## Searching over the biaxial strain in the (0001) plane for a wanted density in AlAu2PbO4 (P-6m2)

The aim is to find the biaxial strain in the (0001) plane at which AlAu2PbO4 (P-6m2) has a density of 9.846 g/cm³, to within 0.020 g/cm³. The runs use PBE in VASP. The choice is limited to 0, +1, +2 and +3 %. Settings in between can't be run.

Run one is at 0 % and yields 10.123 g/cm³. We are too high at the moment. Since stretching a crystal usually lowers its density, +1 % is the sensible next step. It comes out at 9.979 g/cm³. A straight line through the last two runs reaches the target at about +1.9 %. The nearest available setting is +2 %, which gives 9.840 g/cm³. Good enough. The search is finished.

For reference, the full set of runs in the order they were done:

| strain (%) | density (g/cm³) |
|---|---|
| 0 | 10.123 |
| 1 | 9.979 |
| 2 | 9.840 |